I want to find the strain along [11-20] under uniaxial stress at which MoSeS (R3m) has a volume per atom of 18.211 Å³, within 0.020 Å³. For this, I run PBE+D3(BJ) calculations in VASP. The protocol allows runs at -2, -1, 0, +1 and +2 % and at no other settings.

The first run, at 0 %, gives 18.305 Å³. The last run left the value too high. Given that stretching a crystal usually gives it more volume, the next setting should be −2 %. With it I get 18.098 Å³. A straight line through the last two runs reaches the target at about −0.9 %. The nearest available setting is −1 %, which gives 18.203 Å³. That meets the target of 18.211 Å³ within the tolerance, and the search ends after three runs.